The task is to find, among 15 crystals of space group P-3m1, a crystal whose density is 6.070 g/cm³, to within 0.400 g/cm³. Each candidate is calculated in turn with PBE in VASP. Each candidate's mean atomic mass is known in advance. The values are as follows.

```
candidate,mean atomic mass (u)
Ta2B2O,80
Ca3Cl2,38
TiGeSe4,73
Be3B2,10
MgCd3Se2,87
CaB,25
LiTi2P3,33
Ag2As3,88
MgAl2Cl2,30
Ti2Br3,67
Sb2I3,125
InP,73
Cd3Se2,99
Ta3Si2,120
Zn2CdSeS2,64
```

Among crystals of space group P-3m1, earlier results show a general pattern: where the mean atomic mass is higher, the density is mostly higher as well. This helps guide the search.

Our first choice is Ca3Cl2, and its density turns out to be 1.721 g/cm³. That is too low, so the next candidate should have a higher mean atomic mass: MgCd3Se2, at 87 u. It gives 5.983 g/cm³. That is close enough to 6.070 g/cm³, and the search ends with this crystal.